For Na2CuF4 (P2_1/c), the biaxial strain in the (010) plane is varied until the mean nearest-neighbour distance is 2.0118 Å within 0.0005 Å. Each run is an r2SCAN calculation in VASP 6.6.1. We can run at -1.2, 0, +1.2 and +2.4 %, nothing in between.

First run at 0 % gives 2.0146 Å.

Current result too high, and stretching a crystal usually moves its atoms apart, so the search moves to −1.2 %. Result: 2.0118 Å.

Target reached within the tolerance after two runs, so no further runs are needed.